The task: find the biaxial strain in the (001) plane at which the mean nearest-neighbour distance of Ga2In4As5P (C2) comes to 2.583 Å, within 0.001 Å. The runs use PBE in CP2K. Each run must use one of the listed settings. These are -0.75, 0, +0.75 and +1.5 %.

The first run, at -0.75 %, gives 2.563 Å.
Here the result is too low. It is known that stretching a crystal usually moves its atoms apart. Following this, we try 0 %. It yields 2.570 Å.
Next comes a linear estimate. The last two runs point to about +1.39 %. At +1.5 %, the closest setting, the result is 2.583 Å.
Close enough. The target of 2.583 Å is reached, and the search ends after three runs.

Here are the runs, in the order in which they were carried out.

```
strain (%)	mean nearest-neighbour distance (Å)
-0.75	2.563
0	2.570
1.5	2.583
```